Using LDA in Quantum ESPRESSO, the formation energy of 14 crystals of three elements is calculated one at a time until one comes to -1.4282 eV/atom, within 0.1000 eV/atom.

The table below gives the known mean atomic mass of each candidate.

\begin{tabular}{lrr}
\hline
candidate & structure & mean atomic mass (u) \\
\hline
CoWSi & half-Heusler & 90.29 \\
LiBiF4 & R-3m & 48.65 \\
AgSbTe2 & R-3m & 121.21 \\
TaSiC2 & P3m1 & 58.26 \\
TiSi3O8 & C2 & 21.68 \\
Mg3Cu5O8 & Pm & 32.41 \\
Sn2SeS & P4/mmm & 87.11 \\
ScGaO3 & R3c & 32.54 \\
LiGaO2 & P4/mmm & 27.17 \\
NbWO4 & Cmmm & 56.79 \\
MgHgS2 & R3m & 72.25 \\
CdNiO2 & P3m1 & 50.78 \\
TaInNi2 & Heusler & 103.29 \\
TiInAu2 & Heusler & 139.16 \\
\hline
\end{tabular}

Earlier results for crystals of three elements show that those with a higher mean atomic mass mostly have a higher formation energy, so I used that to guide the choice.

Starting with TiSi3O8, the result was -3.1456 eV/atom. Too low, so the search moved to a higher mean atomic mass. The next candidate, MgHgS2 with 72.25 u, gave -0.8699 eV/atom. Drawing a straight line through the last two results, the target should lie near a mean atomic mass of 59.84 u. The closest remaining candidate is TaSiC2 (58.26 u), which gave 0.1136 eV/atom. The result for TaSiC2 did not follow the rule of thumb and moved away from the target. The mean atomic mass is clearly not the only thing that matters, so I kept going. Since the result is above the target, I moved to a lower mean atomic mass and took Mg3Cu5O8 (32.41 u), which gave -1.4570 eV/atom. That matches the target of -1.4282 eV/atom within the tolerance, so this is the crystal I was looking for. It took four runs to find it.